# Searching crystals that contain zirconium for a target density

There are 12 crystals that contain zirconium to choose from. We want one with a density of 4.16 g/cm³, give or take 0.10 g/cm³. Each candidate is calculated in turn with PBE+D3(BJ) in the unnamed plane-wave code. We already know the mean atomic mass of all candidates. Here it is.

```json
[
  {"candidate": "ZrPtSe4 (P-3m1)", "mean atomic mass (u)": 100},
  {"candidate": "Zr3Se4S2 (C2/m)", "mean atomic mass (u)": 73},
  {"candidate": "ZrHfCl8 (P2)", "mean atomic mass (u)": 55},
  {"candidate": "ZrS2 (P6_3/mmc)", "mean atomic mass (u)": 52},
  {"candidate": "ZrTiSe4 (P-3m1)", "mean atomic mass (u)": 76},
  {"candidate": "ZrHf2Se4S2 (Cm)", "mean atomic mass (u)": 92},
  {"candidate": "ZrSnSe2S2 (Pm)", "mean atomic mass (u)": 72},
  {"candidate": "Zr3SnS8 (Imm2)", "mean atomic mass (u)": 54},
  {"candidate": "ZrHf2VTe8 (P-3m1)", "mean atomic mass (u)": 127},
  {"candidate": "ZrHf2Se6 (P-3m1)", "mean atomic mass (u)": 102},
  {"candidate": "ZrPtSe2S2 (P-3m1)", "mean atomic mass (u)": 85},
  {"candidate": "ZrTe2 (Pa-3)", "mean atomic mass (u)": 115}
]
```

Earlier results for crystals that contain zirconium show a pattern. Those with a higher mean atomic mass mostly have a higher density. This guides the choice of the next candidate.

1. For ZrPtSe2S2, the first candidate, the density is 6.70 g/cm³.
2. That is too high. So the next crystal should have a lower mean atomic mass. We pick ZrS2, with 52 u. It gives 3.98 g/cm³.
3. Draw a straight line through the last two points. It reaches the target at a mean atomic mass of roughly 54 u. Zr3SnS8, at 54 u, is the closest match left. It gives 4.12 g/cm³.

That is close enough to 4.16 g/cm³. The search among the crystals ends here.